Sought is the thickness of a film with (100) faces at which SiO2 (rutile) has a mean nearest-neighbour distance of 1.762 Å, within 0.001 Å. Calculations with PBE in GPAW are used. Results can be obtained at 6.4, 8.5, 10.6 and 12.7 Å and at no intermediate or additional settings.

Starting at 6.4 Å, the result is 1.746 Å.

A result below the target was obtained at the very first setting, which lay at one end of the range. Only one direction was therefore left open, and 8.5 Å was run next, giving 1.752 Å.

Since the target has not yet been reached in this direction, 12.7 Å is taken next, with the result 1.762 Å.

This result lies within the tolerance of the target value, so no further runs were made.